**Picking a candidate from crystals of the CsCl type by elastic constant C44**

Which of these 14 crystals of the CsCl type has an elastic constant C44 of 66 GPa, to within 3 GPa? We find out by calculating candidates one after another with PBEsol in VASP. We already have the volume per atom of every candidate from earlier calculations. The table sums it up.

```json
[
  {"candidate": "KBr", "volume per atom (Å³)": 30.493},
  {"candidate": "ZrRu", "volume per atom (Å³)": 16.885},
  {"candidate": "TiMo", "volume per atom (Å³)": 15.261},
  {"candidate": "TlCl", "volume per atom (Å³)": 26.731},
  {"candidate": "TlHg", "volume per atom (Å³)": 26.386},
  {"candidate": "NaHg", "volume per atom (Å³)": 24.281},
  {"candidate": "CaPd", "volume per atom (Å³)": 20.908},
  {"candidate": "TiCo", "volume per atom (Å³)": 12.620},
  {"candidate": "ZnAu", "volume per atom (Å³)": 15.324},
  {"candidate": "CaHg", "volume per atom (Å³)": 25.767},
  {"candidate": "AgHg", "volume per atom (Å³)": 18.845},
  {"candidate": "CoGe", "volume per atom (Å³)": 11.959},
  {"candidate": "WSi", "volume per atom (Å³)": 13.944},
  {"candidate": "LuIr", "volume per atom (Å³)": 18.225}
]
```

The choice is guided by earlier results for crystals of the CsCl type, where a larger volume per atom usually came with a lower elastic constant C44.

Our first run is on AgHg, which gives 37 GPa. Since the value is too low, we try TiCo, which has a smaller volume per atom of 12.620 Å³. Result: 66 GPa. This is the crystal we were looking for, so the search stops after two runs.